Which of 14 crystals of space group R3m has a maximum zone-centre phonon frequency without LO shift of 151.9 cm⁻¹, within 7.0 cm⁻¹? Each candidate is calculated in turn. The calculations use SevenNet-0+D3(BJ) in SevenNet 0.13.0. Known values of the mean atomic mass for the candidates are these.

\begin{tabular}{lr}
\hline
candidate & mean atomic mass (u) \\
\hline
Bi3SbTe3S3 & 123 \\
Sc2Sb2Te5Se & 105 \\
Zn5Pb2Te6S & 110 \\
Zn5Te2Se2S & 77 \\
InCdBiTe & 141 \\
InCdAsTe & 107 \\
MnCdSe2 & 81 \\
BiSb3Te3Se3 & 119 \\
Al4GaSb2P3 & 51 \\
ScSbTeSe2 & 90 \\
BiSbTe2Se & 133 \\
MnCdTe2 & 106 \\
Ga5As4P & 68 \\
BiSbTeSe2 & 123 \\
\hline
\end{tabular}

Earlier results cover crystals of space group R3m. In them, a lower maximum zone-centre phonon frequency without LO shift usually accompanies a higher mean atomic mass. That trend guides which candidate comes next. The opening candidate is ScSbTeSe2, with a result of 236.5 cm⁻¹. The result is too high. Next comes BiSb3Te3Se3, with a higher mean atomic mass of 119 u. Its value is 171.4 cm⁻¹. This lies above the target. The search moves to a higher mean atomic mass. The candidate is Bi3SbTe3S3 (123 u), and it gives 240.4 cm⁻¹. Against the rule of thumb, Bi3SbTe3S3 moved the value away from the target. The mean atomic mass does not settle everything. The search carries on. Since the result was above the target, I moved to a higher mean atomic mass and tried InCdBiTe (141 u), which gave 149.1 cm⁻¹. This crystal is the one sought. The search ends.